## Searching crystals of three elements for a target band gap

Among 10 crystals of three elements, one with a band gap of 1.161 eV, within 0.100 eV, was searched for by calculating candidates one by one with r2SCANh in VASP 6.6.1. The crystal structures used here had previously been relaxed with r2SCAN. The table below lists the known mean atomic mass of each candidate.

```
candidate              mean atomic mass (u)
ScNiSb (half-Heusler)                    75
ZrVF6 (Fm-3m)                            32
CuInS2 (I-42d)                           61
MnSe2O6 (P2_1/c)                         34
TlAgS (Pnma)                            115
Ca5MgSe6 (Cm)                            58
In3AsP2 (I-4m2)                          80
BeTeO4 (I-4)                             33
Hf3TiO8 (P2/m)                           59
Al4PN3 (Pm)                              23
```

In earlier results for crystals of three elements, those with a higher mean atomic mass were mostly found to have a smaller band gap, and the candidates were selected accordingly.

1. Starting with MnSe2O6, we obtain a band gap of 2.734 eV.
2. Next, Hf3TiO8 was chosen for its higher mean atomic mass of 59 u, since the previous value was too high. It yields 3.563 eV.
3. This step, to Hf3TiO8, went against the rule of thumb, indicating that the mean atomic mass alone does not decide. The search was continued. With the value above the target, we turned to TlAgS, whose mean atomic mass is higher at 115 u, giving 1.140 eV.

This crystal is therefore the one sought, and the search ended after three runs.